Search over biaxial strain in the (0001) plane for a wanted strain normal to the plane of Si3Ge2C5 (P3m1)

It was to be found at which biaxial strain in the (0001) plane the strain normal to the plane of Si3Ge2C5 (P3m1) comes to -0.34 %, within 0.07 %. For this, calculations were run with PBE in GPAW 26.7.0. No runs can be made at settings other than -3, -1.5, +1.5 and +3 %.

First, a run at -1.5 % was made, giving 0.35 %.

The run so far gave a value that is too high, and a crystal that is stretched in a plane usually gets thinner across it. This points towards +3 %, which was run next and gave -0.63 %.

A linear estimate from the last two runs puts the target at about +1.7 %, so the nearest setting available, +1.5 %, was used next. It gave -0.33 %.

The tolerance is met by this value, so the search was concluded.